Our task is to find, among 12 crystals that contain cadmium, a crystal whose formation energy is −0.36 eV/atom, within 0.04 eV/atom. We use rev-vdW-DF2 in VASP 6.6.1 and calculate one candidate after another.

The table below lists the volume per atom for each candidate, taken from earlier calculations.

<table>
<tr><th>candidate</th><th>volume per atom (Å³)</th></tr>
<tr><td>Cd2SeS (Amm2)</td><td>23.476</td></tr>
<tr><td>CdPbTe2 (P-3m1)</td><td>36.279</td></tr>
<tr><td>CdSe (Cmcm)</td><td>25.199</td></tr>
<tr><td>Cd3H4O5 (P-3m1)</td><td>10.809</td></tr>
<tr><td>CdSiNCl (P3m1)</td><td>18.012</td></tr>
<tr><td>Cd2Si2As3I3 (Cm)</td><td>26.852</td></tr>
<tr><td>CdSnBr2O2 (P4mm)</td><td>19.552</td></tr>
<tr><td>CdPbS2 (Cm)</td><td>23.835</td></tr>
<tr><td>CdPtGe2O4 (Cm)</td><td>13.395</td></tr>
<tr><td>CdSn5Se6 (Cmm2)</td><td>27.500</td></tr>
<tr><td>CdSn5O6 (Cmm2)</td><td>17.349</td></tr>
<tr><td>Cd2CuSn3O6 (P4mm)</td><td>16.649</td></tr>
</table>

Earlier results tell us something useful about crystals that contain cadmium: when the volume per atom is larger, the formation energy is mostly higher as well. This guides which candidate we pick. Our first candidate, CdPtGe2O4, gives −0.90 eV/atom. The value is below the target. We move to a larger volume per atom and pick Cd2SeS, with 23.476 Å³, which gives −0.43 eV/atom. The linear estimate from the last two results is a volume per atom of about 24.977 Å³. Among those left, CdSe is nearest at 25.199 Å³, and its result is −0.38 eV/atom. This crystal matches the target of −0.36 eV/atom, so we are done after three runs.